From 11 crystals of space group I-4m2, a crystal is to be identified whose Grüneisen parameter is 0.606, within 0.010. The Grüneisen parameter is obtained one candidate at a time from PBEsol calculations in Quantum ESPRESSO.

For each candidate, the shear modulus has already been calculated. The values are as follows.

| candidate | shear modulus (GPa) |
|---|---|
| AlIn2As3 | 30.22 |
| Al3SbAs2 | 35.20 |
| Y2AsPO8 | 57.79 |
| AlGa2As3 | 41.80 |
| ZrHfSi2O8 | 105.41 |
| TiSi2C3 | 81.79 |
| B3AsN2 | 223.65 |
| Al2GaP3 | 48.11 |
| Al3As2N | 46.81 |
| Al2GaAs3 | 40.67 |
| Al2GaN3 | 113.58 |

Earlier results for crystals of space group I-4m2 show that those with a higher shear modulus mostly have a larger Grüneisen parameter. This guides the choice of candidates. Starting with Al3As2N, the calculated Grüneisen parameter is 0.686. The result lies above the target. The next choice is therefore AlIn2As3, whose shear modulus of 30.22 GPa is lower. Its result is 0.576. The last two results, joined by a straight line, point to a shear modulus of about 34.74 GPa. The nearest candidate left is Al3SbAs2 (35.20 GPa), which gives 0.526. Against the rule of thumb, the result for Al3SbAs2 lies further from the target. Evidently the shear modulus does not account for everything, and the search goes on. As the value falls short of the target, the next candidate should have a higher shear modulus. This is AlGa2As3, at 41.80 GPa, which gives 0.679. The value is too high. Taking Al2GaAs3 next, whose shear modulus is 40.67 GPa and thus lower, gives 0.604. This crystal therefore satisfies the condition, and the search ends after five runs.